This search covers 14 crystals with the rock-salt structure and looks for a minimum direct gap of 0.996 eV within 0.200 eV, using HSE06 as implemented in VASP for one candidate after another.

For each candidate, the mean nearest-neighbour distance is known from earlier calculations and is given in the following table.

| candidate | mean nearest-neighbour distance (Å) |
|---|---|
| BeO | 1.80 |
| ScN | 2.25 |
| GaN | 2.11 |
| BaO | 2.76 |
| PbTe | 3.26 |
| SrO | 2.58 |
| MgO | 2.10 |
| TlCl | 3.26 |
| YN | 2.44 |
| MgSe | 2.73 |
| ZnO | 2.14 |
| LaN | 2.64 |
| PbS | 2.98 |
| CdO | 2.36 |

Among crystals with the rock-salt structure, a larger mean nearest-neighbour distance mostly goes with a smaller minimum direct gap, according to earlier results. This tells us where to look first. We start with MgO, which gives 6.564 eV. The result is above the target. We move to a larger mean nearest-neighbour distance and pick PbTe (3.26 Å), which gives 1.189 eV. The result lies within the tolerance, so this crystal is the one we wanted.